Task: find the pressure at which the minimum direct gap of InP (wurtzite) reaches 1.17 eV, within 0.01 eV. Calculations use G0W0@PBE in ABINIT. The geometries were taken from a previous relaxation with PBE. Only 0, 0.5, 1 and 1.5 GPa are available as settings for the runs.

A first run at 0.5 GPa gives a value of 1.12 eV. Since the value is too low and one run does not show the trend, the next run is at 1.5 GPa. Result: 1.22 eV. A straight line through the last two runs reaches the target at about 1.00 GPa. The nearest available setting, 1 GPa, gives 1.17 eV. The search ends here, since the result is close enough to the target. Total: three runs.